We want to find the strain along [11-20] under uniaxial stress at which the band gap of Ga3In5Se8 (P3m1) reaches 0.955 eV, within 0.010 eV. We answer this with calculations using r2SCAN+D3(BJ) in GPAW. The runs are limited to -1, 0, +1 and +2 %.

We start at 0 %. The result is 0.888 eV.

The result is too low. One run is not enough to show the direction. So we also run at +1 %, which gives 0.818 eV.

Fitting a straight line to the last two runs, we expect the target at about -1.0 %. We run at -1 %, as close as we can get. The result is 0.954 eV.

So the target of 0.955 eV is met within the tolerance. It took three runs.

Here are all the runs, from first to last.

\begin{tabular}{lr}
\hline
strain (\%) & band gap (eV) \\
\hline
0 & 0.888 \\
1 & 0.818 \\
-1 & 0.954 \\
\hline
\end{tabular}